### Tuning the band gap of TiSi2O6 (C222) by biaxial strain in the (001) plane

This search concerned the biaxial strain in the (001) plane needed for TiSi2O6 (C222) to reach a band gap of 4.004 eV, within 0.004 eV. The band gap was calculated with PBE, using VASP. Only the settings 0, +1, +2 and +3 % were available for the runs.

The first value obtained, at 0 %, was 4.091 eV. Since the first run was at the limit of the range and gave too high a value, every remaining candidate lay on one side of it. The following run used +2 % and returned 4.055 eV. The last step had gone the right way but not far enough, so the next run was made further on, at +3 %. It gave 4.005 eV. Since this fell within the tolerance, the search stopped after three runs.